### Finding the strain along [010] under uniaxial stress that gives GeSnF8 (C2/m) its wanted density

The task: find the strain along [010] under uniaxial stress that gives GeSnF8 (C2/m) a density of 4.154 g/cm³, within 0.005 g/cm³. We use MACE-MPA-0+D3(BJ) in MACE 0.3.16. Only the settings -1, 0, +1 and +2 % are available for a run, and the search stays within them.

The search begins at 0 %, which gives 4.123 g/cm³. So far the value is too low. We know that stretching a crystal usually lowers its density. This points to -1 % as the next setting, and it yields 4.155 g/cm³. This lies within the tolerance, so the search stops after two runs. If we interpolate between the runs, we expect exactly 4.154 g/cm³ at about -0.97 %.